Our question: which of 10 crystals of space group P4/mmm that contain oxygen has a bulk modulus of 208.0 GPa, within 3.0 GPa? We calculate the bulk modulus for one candidate at a time, with MACE-MPA-0 in MACE 0.3.16.

Before we start, here is the formation energy of each candidate, taken from earlier calculations.

\begin{tabular}{lr}
\hline
candidate & formation energy (eV/atom) \\
\hline
Sr2HfTaO6 & -3.2552 \\
Ba3CaAs2O & -1.3202 \\
BaNb2SnO6 & -2.4463 \\
SrSc2PbO6 & -2.5319 \\
Sr3Hf2NbO9 & -3.3176 \\
LuScAl2O6 & -3.1558 \\
TiPbSeO2 & -1.6822 \\
Ba3ZrNb2O9 & -3.0578 \\
Ba2TaRuO6 & -2.5479 \\
Hf2SnPbO6 & -2.6502 \\
\hline
\end{tabular}

Here a rule from crystals of space group P4/mmm that contain oxygen helps. As the formation energy goes up, the bulk modulus mostly goes down in these crystals. We choose accordingly.

The first candidate is Hf2SnPbO6. Its bulk modulus comes out at 170.9 GPa. With the result below the target, the search moved to LuScAl2O6, whose formation energy is lower at −3.1558 eV/atom, and obtained 208.6 GPa. We have found the crystal we were looking for. The search is over.